Target: a strain normal to the plane of -3.0 % for Co2Ni2Si3Ge (Pm), within 0.4 %. Calculations with SevenNet-0 in SevenNet search over biaxial strain in the (001) plane. Only the settings -3, -1.5, +1.5 and +3 % are available for runs.

At +3 %, the result is -4.3 %. The current value is too low. As a crystal that is stretched in a plane usually gets thinner across it, the search steps to -1.5 % and obtains 2.2 %. A straight line through the last two runs reaches the target at about +2.1 %. The nearest available setting, +1.5 %, gives -2.2 %. The search ends without a match. The target of -3.0 % falls between the results for +1.5 % and +3 %, both outside tolerance. +1.5 % comes closest with -2.2 %, and linear interpolation puts the target at about +2.1 %.